### Finding the strain along [001] under uniaxial stress that gives CuAu (P4/mmm) the wanted transverse strain

At which strain along [001] under uniaxial stress does the transverse strain of CuAu (P4/mmm) reach 1.41 %, within 0.10 %? I ran PBEsol calculations in VASP 6.6.1 to find out. The runs are limited to the following settings: -3, -1.5, +1.5 and +3 %.

At -1.5 % the result is 0.71 %. A crystal that is stretched in one direction usually shrinks across it. Given that the value is too low, -3 % is the sensible next setting, and it gives 1.43 %. That meets the target of 1.41 % within the tolerance. The search is finished.